Target for CaRh2 (cubic Laves): a mean nearest-neighbour distance of 2.76 Å, within 0.01 Å. I change the pressure and calculate each setting with PBE in the unnamed plane-wave code. For this, I am restricted to runs at 0, 2.5, 5, 7.5 and 10 GPa.

First setting tried: 0 GPa. Result: 2.83 Å. Result is too high. From physics, pressure usually brings the atoms closer together. Next I ran 2.5 GPa, and it gave 2.81 Å. Right direction, not far enough. Next is 5 GPa, further on, which gives 2.79 Å. Closer, but not there yet. Going further in the same direction, 10 GPa gives 2.76 Å. This is within tolerance, so the search ends after four runs.